# Search over pressure for a target lattice parameter a of V3Ag (Cu3Au type)

Calculations with r2SCAN+rVV10 in VASP are used to find the pressure at which the lattice parameter a of V3Ag (Cu3Au type) comes to 3.825 Å, within 0.002 Å. Calculations can be carried out only at the following settings: 0, 2.5, 5 and 7.5 GPa.

A first run was made at 0 GPa, giving 3.842 Å.

The result so far is too high. Given that pressure usually shortens the lattice parameters, the appropriate next setting is 2.5 GPa, and the value obtained with it is 3.826 Å. As the target is reached within the tolerance, the search is stopped. Two runs were made in all.